Among 10 crystals that contain zinc, I look for one whose band gap is 1.462 eV within 0.100 eV. Each candidate gets its own r2SCAN calculation in VASP 6.6.1. For the structures, I used the result of a relaxation with PBE done before these runs. The mean atomic mass of all candidates is known beforehand. It is given in the following table.

```
candidate             mean atomic mass (u)
ZnGeO3 (R-3)                         37.20
CaZn6CdS8 (P-42m)                    50.08
MgZnSiGeO6 (R3)                      28.64
ZnSnO2 (Pm)                          54.02
ZnGaAgAs2 (P2/m)                     78.56
ZnSnTe2 (I4/mcm)                    109.82
ScZnTlC2 (P-4m2)                     67.75
Zn5TeSe4 (I-4m2)                     77.04
ZnGaHgBi2 (P2/m)                    150.73
Zn4Hg4TeSe3S4 (P3m1)                 97.29
```

The choice follows what earlier results show for crystals that contain zinc, namely that the band gap tends to fall as the mean atomic mass rises.

The search begins with CaZn6CdS8. Its band gap is 2.361 eV. Too high, so I move to a higher mean atomic mass and pick Zn5TeSe4 (77.04 u). The result is 1.437 eV. With this crystal the search is complete after two runs.